Calculations with MACE-MPA-0 in MACE 0.3.16 are used to find the biaxial strain in the (001) plane at which the volume per atom of Sr2HfRuO6 (P4/mcc) equals 13.22 Å³ to within 0.04 Å³. No settings other than -1.2, 0, +1.2 and +2.4 % can be run.

The initial calculation is made at 0 % and returns 13.34 Å³.

The result so far is too high, and stretching a crystal usually gives it more volume. On that basis the search continues with -1.2 %, which returns 13.14 Å³.

Outcome: no setting found. The results for the neighbouring settings -1.2 % and 0 % enclose the target, 13.22 Å³, but each lies outside the tolerance. Of the two, -1.2 % comes closest with 13.14 Å³, and interpolating linearly gives the target at roughly -0.7 %.